At which biaxial strain in the (10-10) plane does the mean nearest-neighbour distance of CoNiC2O6 (R-3) come to 1.4526 Å, within a tolerance of 0.0005 Å? To answer this, a series of PET-OMat-S calculations was run in UPET. Calculations are available only at -1.6, -0.8, 0, +0.8 and +1.6 %, so the answer can be given only in terms of these settings.

The first setting tried is +0.8 %, which gives 1.4620 Å. The present value is too high. Given that stretching a crystal usually moves its atoms apart, the appropriate step is towards -0.8 %, and the run at that setting returned 1.4569 Å. A linear estimate based on the last two runs puts the target near -2.15 %. Since the closest setting available is -1.6 %, the run is made there, with a result of 1.4527 Å. With this value inside the tolerance, the search is complete, having taken three runs in total.